The goal is the biaxial strain in the (001) plane at which Ba2ZrTiO6 (P4/mmm) has a band gap of 2.56 eV, to within 0.01 eV. Each run uses r2SCAN in VASP. All crystal structures had been relaxed with PBE before these calculations. Only -1, 0, +1 and +2 % are open to calculation.

We start at +2 % and get 2.49 eV. The value from the first run is too low. That run used an extreme setting, so every remaining setting lies on one side. We try 0 % next and get 2.60 eV. Assuming a straight line through the last two runs, the target falls at about +0.7 %. The nearest setting, +1 %, gives 2.56 eV. With 2.56 eV, the run at +1 % meets the target of 2.56 eV. In total, three runs were needed.